At which share of Si replaced by Al does the density of states near the Fermi level of ScNbSi (Fmmm) reach 0.671 states/eV per atom, within 0.005 states/eV per atom? To answer this I ran calculations with AM05 in SIESTA 5.4.2. The crystal structures had been relaxed beforehand with r2SCAN. The calculations can only be carried out at 0, 8.33, 12.5 and 25 %, so the answer is limited to these settings.

The calculation at 0 %, the first of the series, gave 0.635 states/eV per atom. 8.33 % was tried next, because the first run, made at the end of the range of settings, gave a value that was too low and left candidates on one side only. It gave 0.674 states/eV per atom.

As this is within the tolerance, no further runs were needed. The search took two runs in total. Between the runs, exactly 0.671 states/eV per atom would lie at about 7.69 %, by interpolation.